From a set of 8 sheets that contain bismuth, a crystal with an energy above the bulk of 0.74 J/m², within 0.01 J/m², is to be found. For this, PBE+D3(BJ) calculations in CP2K are carried out on one candidate after another.

Values of the layer spacing from earlier calculations are available for all candidates and are collected below.

| candidate | form | layer spacing (Å) |
|---|---|---|
| BiTeCl | 3 layers | 6.1783 |
| BiSbTe3 | 3 layers | 10.0944 |
| Bi2Sb2Te3Se3 | 2 layers | 9.7586 |
| BiSb3Te2Se4 | 2 layers | 9.6126 |
| BiSbTe2Se | 3 layers | 9.9222 |
| LuBiS2O | 2 layers | 13.8237 |
| BiSbSe3 | 3 layers | 9.4213 |
| Bi2S3 | 2 layers | 9.0698 |

Earlier results show a trend for sheets that contain bismuth: those with a larger layer spacing mostly have a higher energy above the bulk. Candidates are chosen with this in mind.

1. The search starts with BiSbTe2Se, for which the calculation gives 0.44 J/m².
2. The result lies below the target. Moving to a larger layer spacing, the next candidate is LuBiS2O (13.8237 Å), which gives 0.74 J/m².

This lies within the tolerance, and the crystal is accordingly the one being looked for.